I want to know at which biaxial strain in the (100) plane the density of states near the Fermi level of VAsCl (Amm2) reaches 0.645 states/eV per atom, within 0.007 states/eV per atom. I answer this with vdW-DF calculations in SIESTA. Before these calculations I relaxed the structures with PBE+D3(BJ). The available runs cover -4.5, -3, -1.5 and 0 % and nothing in between.

I start at −4.5 % and get 0.568 states/eV per atom. My first run used a setting at one end of the available range, and the value came out too low. That left only the settings on one side. I ran −1.5 % next, and it gave 0.626 states/eV per atom. A linear estimate gives about −0.5 %. The nearest available setting is 0 %, and there the value is 0.661 states/eV per atom. No available setting hits the target of 0.645 states/eV per atom within the tolerance. It lies between the results of −1.5 % and 0 %, which are next to each other. Of these two, 0 % comes closest, giving 0.661 states/eV per atom. By a straight line between them, the target would be reached at about −0.7 %.